Candidates: 12 crystals that contain iridium. Wanted: a density of 11.63 g/cm³, tolerance 0.30 g/cm³. The density is computed candidate by candidate with HSE06 in the unnamed plane-wave code.

The table lists the mean atomic mass of all candidates, known beforehand.

```
candidate,structure,mean atomic mass (u)
IrW,Pmma,188.0
Ta2Al3Ir,P6_3/mmc,105.8
AlNiCuIr,Pmmm,85.4
Ti5Ir3,P4/mmm,102.0
NiIrGe,P4/nmm,107.8
IrRu,C2/m,146.6
NbRhIr2,P4/mmm,145.1
Al2RhIr,Heusler,87.3
LiCoIrSi,F-43m,71.5
Al4GaIr5,P4/mmm,113.9
TiCu4Ir,F-43m,82.4
V3Ir4W,Imm2,138.2
```

Among crystals that contain iridium, a higher mean atomic mass mostly goes with a higher density. This is known from earlier results. The search uses it to pick candidates.

Starting candidate: Al4GaIr5, with 14.12 g/cm³. The result is above the target. Al2RhIr has a lower mean atomic mass (87.3 u) and is tried next. It gives 10.98 g/cm³. The value is too low, so the search moves to a higher mean atomic mass. Ti5Ir3 has 102.0 u, and its result is 11.27 g/cm³. A straight line through the last two results puts the target at a mean atomic mass of about 120.2 u. NiIrGe comes nearest among those left, at 107.8 u. It gives 13.77 g/cm³. The value is too high, so the search moves to a lower mean atomic mass. Ta2Al3Ir has 105.8 u, and its result is 11.56 g/cm³. Target met by Ta2Al3Ir: 11.56 g/cm³. Runs made: five runs.